Finding the strain along [001] under uniaxial stress that gives SrCuO2 (P4/mmm) the wanted density

Let's find, for SrCuO2 (P4/mmm), the strain along [001] under uniaxial stress at which the density is 5.837 g/cm³, allowing 0.007 g/cm³ either way. The calculations are done with HSE06 in the unnamed plane-wave code. Our options for the calculation are -1.5, -0.75, 0, +0.75 and +1.5 %. Any answer has to be one of these.

At +1.5 %, the first calculation comes out at 5.699 g/cm³.

Here is the reasoning. The value is too low, and stretching a crystal usually lowers its density. Following that, we pick +0.75 % and get 5.732 g/cm³.

If the change were linear, the target would be at about -1.64 %. Nearest to that is -1.5 %, and the run there gives 5.833 g/cm³.

That is within the tolerance, so we stop.